Goal: an effective hole mass of 1.48 mₑ, to within 0.10 mₑ. The candidates are 10 crystals that contain sodium. r2SCAN calculations in GPAW are run for one at a time. Each candidate has a known band gap. These values come from earlier calculations and are listed below.

| candidate | structure | band gap (eV) |
|---|---|---|
| NaPbI3 | cubic perovskite | 1.63 |
| NaPSe2 | C2/m | 0.74 |
| NaLi2Bi | Heusler | 0.86 |
| NaNbS2 | P6_3/mmc | 0.80 |
| Na2GeO3 | Cmc2_1 | 3.77 |
| NaPF4 | R-3m | 3.42 |
| Na6ZnS4 | P6_3mc | 2.73 |
| NaTaN2 | R-3m | 1.65 |
| NaAgSe | P4/nmm | 0.73 |
| NaPCO | R3m | 2.91 |

Among crystals that contain sodium, a larger band gap mostly goes with a larger effective hole mass. Earlier results show this. We use it to pick the next candidate. First up: Na6ZnS4, with an effective hole mass of 0.81 mₑ. The value is below the target. Next is NaPF4, with a larger band gap of 3.42 eV. It gives 3.26 mₑ. Next comes a linear estimate: a band gap of about 2.92 eV. That points to NaPCO, whose band gap is 2.91 eV. It gives 1.26 mₑ. After three runs, no match has turned up. The guiding rule, together with these results, places the wanted band gap between 2.91 eV and 3.42 eV. No candidate left to try lies inside that window. Of all the crystals computed, NaPCO came nearest, with 1.26 mₑ.